Among 14 films with (010) faces, one with an ionisation energy of 2.761 eV within 0.100 eV is sought. Candidates are calculated one after the other with HSE06@PBE using GPAW 26.7.0. Prior to these calculations, the crystal structures were relaxed with PBE.

For each candidate, the band gap has been determined in previous calculations, as summarised in the table below.

| candidate | crystal structure | film | band gap (eV) |
|---|---|---|---|
| LiPbIO(010) | C2/m | 4.1 Å | 4.075 |
| Ba6SiGeI4(010) | Fdd2 | 7.1 Å | 0.969 |
| AlGa2As3(010) | Imm2 | 12.2 Å | 1.599 |
| Zn4Te2SeS(010) | Cm | 10.4 Å | 2.589 |
| MgSiSb2(010) | Pna2_1 | 4.5 Å | 1.414 |
| Ag2GeS3(010) | Cmc2_1 | 7.0 Å | 2.371 |
| Zr2SnO6(010) | – | 8 Å, Sn at the surface | 3.258 |
| Al2GaIn2P5(010) | Cm | 4.0 Å | 2.734 |
| AlGaInAs3(010) | Imm2 | 4.2 Å | 2.010 |
| Ge2SiN4(010) | P2_1/m | 7.6 Å | 2.110 |
| CaMgF4(010) | Cmmm | 14.3 Å | 7.961 |
| CsRbAu2Se2(010) | Amm2 | 14.3 Å | 2.483 |
| Ta2O5(010) | Pmmn | 6.6 Å | 3.741 |
| NaAlO2(010) | Pna2_1 | 10.6 Å | 4.630 |

The choice of candidates draws on earlier results for films with (010) faces, which indicate that a larger band gap mostly goes together with a higher ionisation energy. The search begins with Ag2GeS3(010), for which the calculation gives 6.584 eV. To lower the result, a candidate with a smaller band gap is selected, namely Ba6SiGeI4(010) (0.969 eV). It yields 2.802 eV. With this result, the crystal sought has been found, the target of 2.761 eV having been met after two runs.